# Matching a target maximum zone-centre phonon frequency without LO shift within a set of crystals of space group Pmn2_1

The task is to find, among 12 crystals of space group Pmn2_1, a crystal with a maximum zone-centre phonon frequency without LO shift of 1140 cm⁻¹, within 40 cm⁻¹. Each candidate is calculated in turn with SevenNet-l3i5 in SevenNet 0.13.0. We already have the mean atomic mass for all candidates, as listed below.

| candidate | mean atomic mass (u) |
|---|---|
| NiCuAgSn | 87 |
| Ti2NiPtSi2 | 68 |
| CoNiB2 | 35 |
| HfNiSi2 | 73 |
| HfTiN | 80 |
| CoNiSiGe | 55 |
| Ir2SiGe | 121 |
| CoPtB2 | 69 |
| Cu2HgSiO4 | 52 |
| NiPdSiGe | 66 |
| InCuAgSn | 101 |
| TiCO4 | 21 |

Among crystals of space group Pmn2_1, a higher mean atomic mass has mostly gone with a lower maximum zone-centre phonon frequency without LO shift in earlier results, which helps us decide what to try.

For HfNiSi2, the first candidate, we obtain 409 cm⁻¹. That is too low, so the next candidate should have a lower mean atomic mass: CoNiB2, with 35 u. It gives 687 cm⁻¹. Too low. We move to TiCO4, whose mean atomic mass is lower at 21 u, and get 1980 cm⁻¹. This search ends without a hit. The guiding rule, together with the three runs made, suggests a mean atomic mass somewhere from 21 u to 35 u, yet every candidate left to try sits outside that range. The nearest value came from CoNiB2, at 687 cm⁻¹.